**Which of the films that contain phosphorus has the wanted ionisation energy?**

Exercise: which of 10 films that contain phosphorus has an ionisation energy of 3.8 eV, within 0.1 eV? The ionisation energy is calculated with r2SCAN in the unnamed plane-wave code, one candidate at a time. We already know the band gap of every candidate from earlier calculations. The values are as follows.

| candidate | crystal structure | film | band gap (eV) |
|---|---|---|---|
| Al2GaAsP2(010) | Imm2 | 7.8 Å | 1.533 |
| MgZnBeP2(11-20) | – | 8 Å, Be at the surface | 1.680 |
| InP(10-10) | wurtzite | 7.1 Å | 1.538 |
| Al2PN(11-20) | P3m1 | 5.2 Å | 1.853 |
| Ga5As2P3(11-20) | R3m | 7.9 Å | 1.412 |
| BaZn2P2(100) | I4/mmm | 5.9 Å | 0.310 |
| In5AsP4(11-20) | R3m | 4.2 Å | 2.056 |
| AlP(11-20) | wurtzite | 13.5 Å | 2.148 |
| MgZn2P2(11-20) | P-3m1 | 3.9 Å | 1.846 |
| In5P3N2(11-20) | R3m | 7.8 Å | 0.883 |

For films that contain phosphorus, earlier results link the two properties: a larger band gap mostly comes with a higher ionisation energy. This tells us which candidate to try.

1. The first candidate is MgZn2P2(11-20). Its ionisation energy comes out as 5.2 eV.
2. The result lies above the target. So we turn to BaZn2P2(100), which has a smaller band gap of 0.310 eV. Its value is 3.8 eV.

This crystal meets the target of 3.8 eV. We stop after two runs.